### Searching crystals that contain selenium for a target density

Among 12 crystals that contain selenium, which one comes to a density of 8.31 g/cm³, within 0.10 g/cm³? To find out, PBE+D3(BJ) calculations are run in VASP, one crystal at a time.

The table below gives the known mean atomic mass of each candidate.

<table>
<tr><th>candidate</th><th>mean atomic mass (u)</th></tr>
<tr><td>Bi2Sb4Te6Se3 (C2/m)</td><td>127.17</td></tr>
<tr><td>Re4Te3Se2S3 (P3m1)</td><td>115.15</td></tr>
<tr><td>HfMoSe4 (P2/m)</td><td>98.39</td></tr>
<tr><td>NbReSeS3 (P3m1)</td><td>75.71</td></tr>
<tr><td>W2SeS3 (P2/m)</td><td>90.47</td></tr>
<tr><td>NbMo3Te3Se2S3 (Pm)</td><td>84.81</td></tr>
<tr><td>ZrHfSe2S2 (Cm)</td><td>81.96</td></tr>
<tr><td>HfTiSe2S2 (P3m1)</td><td>74.74</td></tr>
<tr><td>Zr2Hf3Te4Se6 (P3m1)</td><td>113.48</td></tr>
<tr><td>RbKSeBr3Cl3 (R3m)</td><td>61.07</td></tr>
<tr><td>ZnSe2 (P6_3/mmc)</td><td>74.44</td></tr>
<tr><td>ReWSnSe6 (Cm)</td><td>106.95</td></tr>
</table>

For crystals that contain selenium, earlier results suggest that mean atomic mass and density rise together: a higher mean atomic mass usually means a higher density. This is how the candidates are chosen.

For Re4Te3Se2S3, the first candidate, the result is 9.64 g/cm³. Above the target. Next is HfMoSe4, with a mean atomic mass of 98.39 u, which is lower. The calculation gives 7.71 g/cm³. A linear estimate through the last two points gives a mean atomic mass of about 103.60 u. The remaining crystal closest to that is ReWSnSe6, at 106.95 u. It comes out at 8.30 g/cm³. Since this lies within the tolerance, the search ends with this crystal.